Selecting from crystals that contain gallium by band gap

Using LAK in VASP, the band gap is calculated for candidates from 12 crystals that contain gallium in turn until one lies within 0.070 eV of 1.946 eV. Geometries come from a prior relaxation with PBE+D3(BJ). The following table gives the known mean atomic mass of each candidate.

| candidate | structure | mean atomic mass (u) |
|---|---|---|
| GaSe | P-6m2 | 74 |
| Ga2In2TeSeS2 | P3 | 80 |
| GaSe | P6_3/mmc | 74 |
| Ga3InSeS3 | P3m1 | 62 |
| Ga2In2TeSeS2 | P31m | 80 |
| NaGaSe2 | P-6m2 | 63 |
| GaBiTeSe2 | R3m | 113 |
| Ga2TeSe | P-3m1 | 87 |
| Ga2In2Se3S | R3m | 80 |
| GaIn3TeSe3 | P3m1 | 97 |
| LiGaH4O4 | P2/m | 14 |
| GaInSe2 | P-6m2 | 86 |

The candidates are crystals that contain gallium. For such crystals that contain gallium, earlier results link a higher mean atomic mass with a smaller band gap in most cases. The choice relies on this link.

For the first candidate, GaInSe2, the band gap comes out as 1.272 eV.

Below target. Next is GaSe (P-6m2), chosen for its lower mean atomic mass (74 u), with the result 1.660 eV.

Fitting a straight line to the last two points gives a target mean atomic mass near 65 u. NaGaSe2, with 63 u, is the nearest candidate left and gives 0.000 eV.

Contrary to the expected trend, NaGaSe2 moved the value away from the target. The mean atomic mass is therefore not the only factor, and the search goes on. Since the value is below the target, a crystal with a lower mean atomic mass is chosen next. This is LiGaH4O4 (14 u), which gives 4.071 eV.

Since the value is above the target, a crystal with a higher mean atomic mass is chosen next. This is Ga3InSeS3 (62 u), which gives 1.972 eV.

This crystal meets the target, which ends the search.